**Screening films with (11-20) faces by maximum atomic spin moment**

Using PBEsol in VASP 6.6.1, we calculate the maximum atomic spin moment of 8 films with (11-20) faces one after another until one reaches 0.32 μB within 0.08 μB. Earlier calculations provide the mean nearest-neighbour distance for every candidate, as the following table shows.

| candidate | crystal structure | film | mean nearest-neighbour distance (Å) |
|---|---|---|---|
| MnCdTe2(11-20) | P3m1 | 4.5 Å | 2.6723 |
| CoAg(11-20) | – | 8 Å, Ag at the surface | 2.4341 |
| YTiC(11-20) | – | 7 Å, Ti at the surface | 2.1236 |
| Co3Ge2(11-20) | P-6m2 | 5.8 Å | 2.3479 |
| Al3Co(11-20) | R-3m | 8.4 Å | 2.4633 |
| CrAgS2(11-20) | R3m | 3.5 Å | 2.2965 |
| CsNdTe2(11-20) | R-3m | 4.6 Å | 3.2028 |
| NiP2O6(11-20) | P-31m | 9.0 Å | 1.6756 |

In earlier results for films with (11-20) faces, the maximum atomic spin moment is mostly larger where the mean nearest-neighbour distance is larger. This guides which candidate we examine next.

A first calculation for Co3Ge2(11-20) gives 1.05 μB. Being above the target, this points to a crystal with a smaller mean nearest-neighbour distance, and YTiC(11-20), at 2.1236 Å, yields 0.33 μB. This crystal meets the requirement, and no further candidates need checking.